On the choice of biaxial strain in the (11-20) plane that gives ZnCd5Te6 (P3m1) a desired band gap

The question here is at which biaxial strain in the (11-20) plane the band gap of ZnCd5Te6 (P3m1) reaches 0.626 eV, within 0.010 eV, and calculations with PBEsol in CP2K are used to answer it. The crystal structures used here had been relaxed beforehand with LDA. The search is confined to the settings 0, +0.75, +1.5 and +2.25 %, since these are the only ones at which a run can be made.

The search opens with a run at 0 %, which gives 0.693 eV.

The search began at an end of the available settings, where the result proved too high. With every remaining option on the opposite side, the natural next step was +0.75 %, and it produced 0.621 eV.

The value is within the tolerance, so the search stops at this point.